**The biaxial strain in the (001) plane required for a given mean nearest-neighbour distance of BaCaSn2O6 (P4/mmm)**

The mean nearest-neighbour distance of BaCaSn2O6 (P4/mmm) depends on the biaxial strain in the (001) plane. The setting at which it reaches 2.1670 Å, within 0.0010 Å, is located here by calculations with rigid-ion Morse in LAMMPS. It should be understood that results can be obtained solely at -2.4, -1.6, -0.8 and 0 %.

At 0 %, the starting point, the result is 2.1914 Å. The next run uses −0.8 % and gives 2.1857 Å. This setting was chosen because the value so far was too high, and stretching a crystal usually moves its atoms apart. The previous step was in the correct direction but insufficient. Continuing to −1.6 % gives 2.1781 Å. On a linear estimate from the preceding two runs, the target should be met near −2.77 %. The next run is at −2.4 %, the nearest setting available, and gives 2.1672 Å. The deviation from the target is within the tolerance, and the search ends here.